## Searching films that contain aluminium for a target electron affinity

Task: among 10 films that contain aluminium, find one with an electron affinity of 4.63 eV, within 0.07 eV. I compute one candidate at a time, using PBEsol in Quantum ESPRESSO 7.5.

The band gap of every candidate is already known from earlier calculations. I list them here.

\begin{tabular}{lrrr}
\hline
candidate & crystal structure & film & band gap (eV) \\
\hline
Al2GaInS6(010) & Cm & 3.7 Å & 1.416 \\
Al3GaInAs5(100) & Imm2 & 8.1 Å & 0.868 \\
Al4SiO8(001) & C2/m & 7.4 Å & 2.443 \\
Sr3AlN3(0001) & P6\_3/m & 8.0 Å & 0.634 \\
AlSb(11-20) & wurtzite & 6.5 Å & 0.470 \\
Li3Al2GaO6(100) & C2/m & 4.3 Å & 2.323 \\
AlGaAsN(11-20) & P3m1 & 7.1 Å & 0.522 \\
Al3As2P(100) & I-4m2 & 7.9 Å & 1.073 \\
Al3Ga2Sb2As3(11-20) & R3m & 8.3 Å & 0.794 \\
AlGa4P5(100) & I-4m2 & 3.9 Å & 1.858 \\
\hline
\end{tabular}

For films that contain aluminium, I know from earlier results that the electron affinity is mostly smaller when the band gap is larger. I pick candidates accordingly.

1. I begin with Li3Al2GaO6(100) and get an electron affinity of 2.27 eV.
2. That is below the target. Next is AlSb(11-20), with a smaller band gap of 0.470 eV. Result: 4.59 eV.

That is the crystal sought. I needed two runs to find it.